**Screening crystals of space group Pm that contain carbon for a target Young's modulus**

Calculations with PET-OMat-S in UPET 0.3.1 are used to identify which of 12 crystals of space group Pm that contain carbon has a Young's modulus of 180.0 GPa, within 10.0 GPa. The candidates are treated one at a time. For each candidate, the formation energy has been obtained in earlier calculations. These values are as follows.

| candidate | formation energy (eV/atom) |
|---|---|
| Zr3HfNb2C3N3 | −1.2600 |
| CrW3CN3 | −0.3281 |
| TaNb2W5C6 | −0.1781 |
| Ta4Nb3MoC6 | −0.5299 |
| TaNbVCN2 | −0.7115 |
| Si2Ge5C5 | 0.4594 |
| Zr2Hf2Nb2C3N3 | −1.2679 |
| SiGe5SnC5 | 0.6620 |
| Si3Pb5C4 | 0.8296 |
| HfTi5C3N3 | −1.3555 |
| GeSn3C2 | 0.6958 |
| ZrSi7Ge3C5 | 0.1145 |

For crystals of space group Pm that contain carbon, earlier results indicate that the Young's modulus is mostly lower where the formation energy is higher. The choice of the next candidate follows this.

Starting with Si3Pb5C4, the calculation gives a Young's modulus of 38.0 GPa. With the value too low, TaNb2W5C6 is chosen next for its lower formation energy of −0.1781 eV/atom. Its result is 336.6 GPa. A straight line through the last two results puts the target at a formation energy of about 0.3504 eV/atom. Si2Ge5C5 comes nearest among those left, at 0.4594 eV/atom. It gives 240.7 GPa. Since the value is too high, a candidate with a higher formation energy follows, namely GeSn3C2 with 0.6958 eV/atom. The calculation gives 115.6 GPa. A straight line through the last two results puts the target at a formation energy of about 0.5741 eV/atom. Of those left, SiGe5SnC5 comes nearest (0.6620 eV/atom), and it gives 178.9 GPa. The search is complete, since this crystal meets the target, 180.0 GPa.